# Setting the mean nearest-neighbour distance of NbMo3C2N2 (Pm) by adjusting the biaxial strain in the (010) plane

The aim is to find the biaxial strain in the (010) plane giving NbMo3C2N2 (Pm) a mean nearest-neighbour distance of 2.167 Å, accurate to 0.001 Å. Each run is an r2SCAN calculation in VASP 6.6.1. The runs are restricted to -2.4, -1.6, -0.8 and 0 %. No other settings can be used.

The search begins with a run at -0.8 %, giving 2.176 Å. The current value is too high. It is known that stretching a crystal usually moves its atoms apart, so -1.6 % is the sensible next step. The run at -1.6 % gives 2.167 Å. This meets the target of 2.167 Å within the tolerance, so no further runs are needed.